The question is at which biaxial strain in the (0001) plane the minimum direct gap of AlBiO3 (R3m) equals 2.995 eV, to within 0.007 eV. It is answered by LDA calculations carried out in FLEUR MaX-R8.1. Structural relaxation was performed separately, with r2SCAN. Runs are available only at the following settings: -2.4, -1.2, 0, +1.2 and +2.4 %.

At 0 %, the calculated value is 2.938 eV. This is below the target. One run does not show in which direction to move, so a second run is made at −1.2 %. It gives 2.895 eV.

The last two results, joined by a straight line, put the target near +1.6 %. The run is made at +1.2 %, the closest available setting, and gives 2.979 eV. Direction correct, step insufficient. Next run at +2.4 %: 3.014 eV. No available setting meets the tolerance. The target of 2.995 eV falls between the results for +1.2 % and +2.4 %, which are adjacent settings. Closest result: 2.979 eV, with +1.2 %. A straight line between the two results gives the target at approximately +1.7 %.

Summary of all runs, in the order carried out:

```
strain (%)  minimum direct gap (eV)
0                             2.938
−1.2                          2.895
1.2                           2.979
2.4                           3.014
```